Target: a density of states near the Fermi level of 0.334 states/eV per atom, within 0.010 states/eV per atom. Candidates: 9 crystals of space group F222 that contain germanium. Each is calculated with PBE in SIESTA, one at a time.

The volume per atom of each candidate is known from earlier calculations:

| candidate | volume per atom (Å³) |
|---|---|
| TiTaGe4 | 16.54 |
| TiMoSi2Ge2 | 14.96 |
| ZrSiGe | 17.59 |
| VMoSi2Ge2 | 14.39 |
| HfSiGe | 17.18 |
| NbMoSi2Ge2 | 15.25 |
| TiSiGe | 15.28 |
| TiTaSi2Ge2 | 15.45 |
| VSiGe | 13.93 |

For crystals of space group F222 that contain germanium, a larger volume per atom mostly goes with a lower density of states near the Fermi level. The choice of candidate follows this. First candidate: TiMoSi2Ge2. Result: 0.494 states/eV per atom. The result exceeds the target. We move to TiTaGe4, with a larger volume per atom of 16.54 Å³, and get 0.347 states/eV per atom. To bring the value down, a crystal with a larger volume per atom is chosen. This is HfSiGe (17.18 Å³), which gives 0.331 states/eV per atom. This crystal matches the target. No further candidates are needed.